Screening films with (110) faces for a chosen electron affinity

The aim is to find, among 13 films with (110) faces, a crystal whose electron affinity is 2.85 eV to within 0.10 eV. Each candidate is calculated in turn with PBE using Quantum ESPRESSO. The table below lists the band gap for each candidate, taken from earlier calculations.

| candidate | crystal structure | film | band gap (eV) |
|---|---|---|---|
| MgSiN2(110) | I-42d | 8.2 Å | 2.5 |
| Sc3In2N5(110) | I4/mmm | 9.2 Å | 0.7 |
| ZrO2(110) | I4_1/amd | 5.7 Å | 3.9 |
| In2AsP(110) | – | 8 Å, As at the surface | 1.1 |
| SiGeO4(110) | C222_1 | 10.2 Å | 4.0 |
| SiGeSn2(110) | C2/m | 6.1 Å, H-capped | 1.6 |
| Rb2BrCl(110) | P4/mmm | 5.8 Å | 3.9 |
| BP(110) | – | 10 Å, P at the surface | 0.5 |
| Y2Si2SO6(110) | – | 11 Å, S at the surface | 4.2 |
| Ge2N2O(110) | Imm2 | 5.9 Å | 1.4 |
| Li2Te(110) | antifluorite | 11.5 Å | 2.6 |
| MgSnPb4S6(110) | P2/m | 3.6 Å | 0.3 |
| AlInSbAs(110) | P222_1 | 4.4 Å | 1.3 |

Since earlier results for films with (110) faces show that a larger band gap mostly comes with a smaller electron affinity, that relation is used to decide which candidate to try. Rb2BrCl(110) was calculated first and gives an electron affinity of 1.54 eV. The value falls short, so the next choice is MgSiN2(110), whose band gap of 2.5 eV is smaller. Its result is 2.84 eV. That matches the target of 2.85 eV, and the search ends after two runs.